The search covers 10 films with (010) faces. The goal is an electron affinity of 3.0 eV within 0.1 eV, calculated for each candidate in turn with rev-vdW-DF2 in CP2K. All calculations use geometries relaxed beforehand with r2SCAN.

We start from known values. The next table gives the band gap of each candidate from earlier work.

```
candidate       crystal structure    film  band gap (eV)
RuPSe(010)                 P2_1/c   5.9 Å            0.2
Y2Si2O7(010)               P2_1/c  10.8 Å            4.0
BaTiAg2S4(010)               I222   7.0 Å            1.2
GaAlN2(010)                    Cm   6.3 Å            2.3
GaIn2AsP2(010)               Imm2  18.4 Å            0.6
TaTlS3(010)                  Pnma   6.9 Å            2.0
Al4GaSb5(010)                Imm2  10.9 Å            0.6
Sr3As4(010)                  Fdd2   4.4 Å            1.0
AlGa3PN3(010)                  Cm   5.0 Å            1.3
Al2GaAsP2(010)               Imm2   5.9 Å            0.4
```

We pick candidates with a simple rule that holds for films with (010) faces: a larger band gap usually comes with a smaller electron affinity. The search begins with GaIn2AsP2(010). The calculation yields an electron affinity of 4.4 eV. The value is too high. Next is GaAlN2(010), whose band gap of 2.3 eV is larger, and the result is 3.7 eV. A straight line through the last two results puts the target at a band gap of about 4.0 eV. Of the candidates left, Y2Si2O7(010) comes nearest with 4.0 eV, and it gives 2.6 eV. None of the untried candidates has a band gap between 2.3 eV and 4.0 eV, the range that the results and the search rule point to. The search therefore ends without a match after three runs. The closest value comes from Y2Si2O7(010): 2.6 eV.